For MnFe2Ni7Pd2 (P4mm), the aim is a volume per atom of 12.162 Å³ within 0.010 Å³. The biaxial strain in the (001) plane is varied, and each setting is calculated with PET-OMat-S in UPET. We were able to run the calculations at -1, 0, +1 and +2 %, and at no other settings.

We begin at +1 %, which yields 12.072 Å³.

Because stretching a crystal usually gives it more volume, a result that is too low tells us which side of the range to try next. We therefore choose +2 % and obtain 12.160 Å³.

This is within the tolerance, and the search ends with two runs in total.